Among 13 crystals of space group R-3m, one with a band gap of 2.37 eV, within 0.10 eV, is sought. The band gap is obtained with LDA in PySCF 2.15.1, one candidate per run. All structures had previously been relaxed with r2SCAN.

The following table gives the known mean atomic mass of each candidate.

```
candidate  mean atomic mass (u)
KBiS2                      78.0
Ge5Te3Se2                  90.4
KInS2                      54.5
B6P                        13.7
Zr2AlB6                    30.5
InBiTe2                   144.8
ScAgO2                     46.2
B6As                       20.0
Bi                        209.0
Au                        197.0
BaPb3                     189.7
Sn2SeS3                    68.8
BaGe3                      88.8
```

The candidates are crystals of space group R-3m. For such crystals of space group R-3m, earlier results link a higher mean atomic mass with a smaller band gap in most cases. The choice relies on this link. Starting with Ge5Te3Se2, the result is 0.22 eV. The result is too low, so the next candidate has a lower mean atomic mass: B6P, at 13.7 u. It gives 2.44 eV. The result matches the target of 2.37 eV within the tolerance, so this crystal is the one sought.